Target uniaxial stress for GaAs (zinc blende): search over strain along [110] under uniaxial stress

For GaAs (zinc blende), the strain along [110] under uniaxial stress giving a uniaxial stress of -2.93 GPa within 0.30 GPa is located by calculations with LDA in VASP. Calculations are available only at the following settings: -2.4, -1.2, +1.2 and +2.4 %.

The search starts at +2.4 %, with a result of 2.70 GPa. It is known that more stretching needs more tensile stress. As the value was too high, the search moved to -1.2 %, and the result was -1.47 GPa. A straight line through the last two runs reaches the target at about -2.5 %. The nearest available setting is -2.4 %, which gives -3.04 GPa. The deviation from the target is within the tolerance. The search therefore ends.